The study seeks the pressure at which Al2GaAs2P (P3m1) has a lattice parameter c of 9.537 Å, within 0.010 Å. We run GFN1-xTB in tblite 0.8.0 to find it. Runs are available at 0, 1.5, 3, 4.5 and 6 GPa and at no other setting.

The first run, at 6 GPa, gives 9.481 Å.

The value so far is too low. Since pressure usually shortens the lattice parameters, the search moves to 4.5 GPa, which gives 9.533 Å. The result lies within the tolerance, which ends the search after two runs.